Selection of a crystal with a given formation energy from crystals of space group I4mm

A formation energy of −2.6687 eV/atom, to within 0.1000 eV/atom, is sought among 11 crystals of space group I4mm. One candidate at a time is calculated with PBE in CP2K. For each candidate, the mean nearest-neighbour distance from earlier calculations is given in the table below.

```
candidate  mean nearest-neighbour distance (Å)
Sr3HfMoO7                                2.177
YAlInAs3                                 2.729
Al3CuPt                                  2.657
YAlInP3                                  2.605
BaFe2AsP                                 2.473
ScBiTeO2                                 2.422
VSiGe                                    2.603
TaSbSe5                                  2.512
CuAgAu                                   2.716
ZrWO5                                    1.872
YAlInSb3                                 2.935
```

The choice is guided by earlier results for crystals of space group I4mm, in which the formation energy is mostly higher where the mean nearest-neighbour distance is larger.

The first candidate is BaFe2AsP, and its formation energy comes out as −0.6066 eV/atom. The value exceeds the target. Next, ZrWO5 is chosen for its smaller mean nearest-neighbour distance (1.872 Å), and −2.6320 eV/atom is obtained. The target, −2.6687 eV/atom, is met by this crystal, which is therefore the one sought.